The task was to find the pressure that brought the change in volume per atom of TiSi2 (Fddd) to -6.7 %, within 0.3 %. Calculations were done with PBEsol in Quantum ESPRESSO 7.5. The available runs covered 4, 8, 12 and 16 GPa and no other settings.

We started at 16 GPa, which gave -8.4 %.

Because the first run, at an extreme setting, already gave a value that was too low, the search could only move in one direction. 8 GPa came next and gave -4.6 %.

A linear estimate from the last two runs put the target near 12.4 GPa, so we ran at 12 GPa, the closest setting available. It gave -6.6 %.

It was within the tolerance, so the search stopped there.